The question here is at which biaxial strain in the (001) plane the density of CuAg2Sn (Pmm2) comes to 9.12 g/cm³, to within 0.01 g/cm³. Calculations with MACE-MPA-0 in MACE are used to find it. The settings open to us are limited to -2, -1, 0, +1 and +2 %, so only these can be considered.

The first run, at 0 %, gives 9.25 g/cm³. The result is too high. Physics helps with the next choice here: stretching a crystal usually lowers its density. Following this, we move to +1 %, which gives 9.19 g/cm³.

By a linear estimate through the last two runs, the target lies near +2.2 %. The run at +2 %, the nearest available setting, gives 9.12 g/cm³. With 9.12 g/cm³ at +2 %, the target of 9.12 g/cm³ is met. This took three runs in all.

All runs described above are summarised in the next table, in the order in which they were made.

```
strain (%)  density (g/cm³)
0                      9.25
1                      9.19
2                      9.12
```